Among 14 crystals of space group Cmmm, the aim was a longitudinal speed of sound of 6.453 km/s to within 0.090 km/s. Each candidate was calculated in turn with SevenNet-0 in SevenNet 0.13.0.

From earlier calculations, the candidates had the following values of mean nearest-neighbour distance:

```
candidate	mean nearest-neighbour distance (Å)
MgTa2O6	1.97
KLiTa2O6	2.14
CoNiRu2Si4	2.48
TaV2MoO8	1.99
MnCo2Pt5	2.71
Fe2CoPt	2.58
Co3PtSi8	2.31
Ni3IrSi8	2.35
SiGeO4	1.82
IrRuO4	1.97
LuNbO4	2.04
Fe3Ni2Pt	2.47
ThWB4	2.06
ThVB4	2.03
```

The choice was guided by earlier results for crystals of space group Cmmm: a larger mean nearest-neighbour distance mostly went with a lower longitudinal speed of sound. First, LuNbO4 was calculated and gave 6.195 km/s. The value fell short of the target, so we moved to a smaller mean nearest-neighbour distance and took TaV2MoO8 (1.99 Å), which gave 6.390 km/s. With this result the crystal was identified, and the search was complete.